At what share of Si replaced by Ge does the density of Si (diamond) come to 3.6 g/cm³? A result within 0.2 g/cm³ is accepted, and each run is made with Tersoff in LAMMPS. The settings at which a calculation may be performed are restricted to 0, 37.5, 62.5, 75 and 100 %.

First, the calculation is carried out at 0 %. The result is 2.3 g/cm³. The value from the first run, made at a limiting setting, is too low. The search is thus confined to one side, and 62.5 % is tried next, giving 4.3 g/cm³.

The linear estimate from the last two runs is about 41 %. Since 37.5 % is the nearest available setting, it is chosen, and it gives 3.5 g/cm³. The result agrees with the target within the tolerance, so the search is stopped after three runs.